The target is a volume per atom of 21.435 Å³ for CaZn2 (P6/mmm), with a tolerance of 0.030 Å³. We vary the biaxial strain in the (0001) plane and compute each setting with PBE in SIESTA 5.4.2. The setup permits runs at -2, -1, 0, +1 and +2 %. No intermediate or further settings enter the calculation.

We begin with a run at -2 %. It gives 21.173 Å³. So far the value is too low. We know that stretching a crystal usually gives it more volume. The next run therefore uses -1 % and returns 21.214 Å³. Since the last step helps but does not reach the target, we move on to 0 % and find 21.385 Å³. The value moves toward the target but falls short, so we go further, to +1 %, and obtain 21.526 Å³. The target of 21.435 Å³ lies between the results for the neighbouring settings 0 % and +1 %, but neither result falls within the tolerance. The closest is 0 % with 21.385 Å³. A straight line between the two results reaches the target at about +0.4 %.